## Share of S replaced by Se needed for a given volume per atom in MgCdS2 (P3m1)

Question: at which share of S replaced by Se does the volume per atom of MgCdS2 (P3m1) reach 25.2 Å³, within 0.2 Å³? Calculations with LAK in VASP 6.6.1 answer it. Only the settings 0, 16.7, 66.7, 83.3 and 100 % are available for runs.

First run: 0 %, giving 24.6 Å³. Since the first run sat at one end of the range and came out too low, only the settings on the opposite side are left. 66.7 % is next and gives 27.1 Å³. Drawing a straight line through the last two results puts the target near 16 %. The run at 16.7 %, the nearest setting, gives 25.2 Å³. That is within the tolerance. The search stops here, after three runs.